Among 11 crystals that contain sulfur, one with a minimum direct gap of 1.64 eV (tolerance 0.09 eV) is sought. Candidates are calculated one by one using LDA in GPAW. Relaxation of the structures had been done separately with PBE.

The known mean atomic mass of each candidate is listed below.

```
candidate            mean atomic mass (u)
Pb4Te2SeS (C2/m)                    149.4
ZnSO4 (F-43m)                        26.9
Cd6Se5S (P3m1)                       91.8
Sn2Pb2Te2SeS (Pm)                   127.3
Mg3Se2S (P3m1)                       43.8
AlH3S3 (P2_12_12_1)                  18.0
Na2AgBi3S6 (C2/m)                    81.1
KSbS2 (C2/c)                         56.2
Cd2PbSe2S (I-4m2)                   103.7
ZnS (P6_3mc)                         48.7
Zn2TeS (P-4m2)                       72.6
```

Earlier results for crystals that contain sulfur show that those with a higher mean atomic mass mostly have a smaller minimum direct gap. This guides the choice of candidates.

Starting with Cd2PbSe2S, the calculated minimum direct gap is 0.88 eV. Too low. Moving to a lower mean atomic mass, Na2AgBi3S6 (81.1 u) is calculated and yields 1.26 eV. By a linear estimate the target corresponds to a mean atomic mass of about 58.5 u. The nearest remaining candidate, KSbS2 (56.2 u), gives 1.60 eV. This is the crystal that was looked for, and the search ends.